**Searching among films with (100) faces for a target ionisation energy**

For a set of 12 films with (100) faces, the task is to find one with an ionisation energy of 5.546 eV, within 0.200 eV. Candidates are calculated one by one with PBE in VASP.

Earlier calculations provide the mean nearest-neighbour distance of each candidate, as listed below.

| candidate | crystal structure | film | mean nearest-neighbour distance (Å) |
|---|---|---|---|
| Al3Ga2Sb4As(100) | Imm2 | 6.5 Å | 2.6298 |
| Cd2HgTe3(100) | I-4m2 | 9.4 Å | 2.8173 |
| Mg3ZnO4(100) | I4/mmm | 8.5 Å | 2.1143 |
| Ga2InN3(100) | Cmc2_1 | 10.0 Å | 1.9539 |
| Al3As2P(100) | I-4m2 | 8.0 Å | 2.4073 |
| Mg3PN(100) | Pnma | 8.9 Å | 2.1688 |
| TaInS2O2(100) | Cmmm | 13.5 Å | 2.1129 |
| NbAlO4(100) | C2/m | 11.7 Å | 1.8711 |
| KLaPdO3(100) | C2/m | 6.5 Å | 2.2700 |
| Ga2In3As5(100) | I-4m2 | 6.4 Å | 2.5832 |
| ZrO2(100) | Pca2_1 | 5.3 Å | 2.0191 |
| Na2BiSbO4(100) | C2 | 14.7 Å | 2.1302 |

For films with (100) faces, earlier results show that a larger mean nearest-neighbour distance mostly goes with a lower ionisation energy, and the choice of candidates followed this trend.

KLaPdO3(100) is calculated first, with a result of 2.886 eV.

This is too low, so a crystal with a smaller mean nearest-neighbour distance is next: NbAlO4(100), whose mean nearest-neighbour distance is 1.8711 Å. It gives 7.643 eV.

A straight line through the last two results suggests a mean nearest-neighbour distance near 2.0469 Å. Of those remaining, ZrO2(100) (2.0191 Å) is closest, and it gives 7.269 eV.

Since the value is too high, the next candidate is Mg3PN(100), with a larger mean nearest-neighbour distance of 2.1688 Å. Its result is 3.377 eV.

From a straight line through the last two results, the target should lie at a mean nearest-neighbour distance of about 2.0854 Å. TaInS2O2(100), at 2.1129 Å, is the nearest of those left and gives 7.096 eV.

Because this is too high, we move to a larger mean nearest-neighbour distance and calculate Na2BiSbO4(100), whose mean nearest-neighbour distance is 2.1302 Å. This gives 5.519 eV.

This crystal is therefore the one the search was looking for.